Which pressure yields a mean nearest-neighbour distance of 2.0562 Å (within 0.0007 Å) for LuNbO4 (P-4m2)? We answer with PBEsol calculations in VASP. Only 0, 5, 10 and 20 GPa are available as settings for the runs.

A first run at 0 GPa returns 2.0584 Å. The current result is too high. We use the fact that pressure usually brings the atoms closer together and choose 10 GPa as the next setting. This run gives 2.0516 Å. Through the last two results, a straight line hits the target near 3.2 GPa. At 5 GPa, the nearest setting we can use, we get 2.0548 Å. The search ends without a match. Settings 0 GPa and 5 GPa lie next to each other and enclose the target 2.0562 Å, yet both miss the tolerance. We report 5 GPa as the closest, at 2.0548 Å, and estimate by linear interpolation that the target corresponds to about 3.1 GPa.